What we set out to find was the biaxial strain in the plane normal to [111] that brought the pressure of KTaO3 (cubic perovskite) to 2.9 GPa within 0.2 GPa, using PBE calculations in the unnamed plane-wave code. Only the settings -2.5, -2, -1.5, -1 and -0.5 % are admissible for the calculations.

We opened with a run at -1 %. It returned 2.4 GPa. Since stretching a crystal lowers the pressure in it, and our value was too low, we went to -2 % next. It came out at 4.8 GPa.

The target lay between the results at -2 % and -1 %, so the next run was at -1.5 %, between the two. It gave 3.6 GPa. The target, 2.9 GPa, fell between the results for -1.5 % and -1 %, two settings right next to each other. Neither result was close enough, so the search stopped there. The best we had was -1 %, at 2.4 GPa. Interpolating linearly, we estimated that the target lay at about -1.21 %.